Using VASP 6.6.1 with PBE, 12 single layers are screened one at a time for an in-plane Young's modulus of 63.9 N/m, within 2.0 N/m.

For each candidate, the mean nearest-neighbour distance is already known from earlier calculations:

| candidate | mean nearest-neighbour distance (Å) |
|---|---|
| GeSnSe2S2 | 2.537 |
| GeBi2Te2Se2 | 2.926 |
| GaTe | 2.587 |
| Sc2GeTe2Se2 | 2.732 |
| NbMoS4 | 2.437 |
| PbO2 | 2.241 |
| Hf3Te2SeS3 | 2.642 |
| MnI2 | 2.914 |
| PtO2 | 2.051 |
| Ga2Te2Se | 2.754 |
| SbAsTeSe2 | 2.828 |
| HfTeS | 2.679 |

Earlier results for single layers show that those with a larger mean nearest-neighbour distance mostly have a lower in-plane Young's modulus. This guides the choice of candidates. Run 1: NbMoS4, with 106.5 N/m. Next, SbAsTeSe2, picked for its larger mean nearest-neighbour distance of 2.828 Å because the last value was too high. It returns 56.6 N/m. Drawing a straight line through the last two points places the target near a mean nearest-neighbour distance of 2.771 Å. Ga2Te2Se (2.754 Å) is nearest among those left and gives 47.6 N/m. Ga2Te2Se goes against the rule of thumb, showing that mean nearest-neighbour distance does not fully determine the result. Further candidates follow. Since the result falls short, GaTe is chosen for its smaller mean nearest-neighbour distance of 2.587 Å. Result: 52.8 N/m. The value is below target. A smaller mean nearest-neighbour distance should help, so GeSnSe2S2 (mean nearest-neighbour distance 2.537 Å) was run next and gives 63.6 N/m. Since this crystal fits, the search stops after five runs.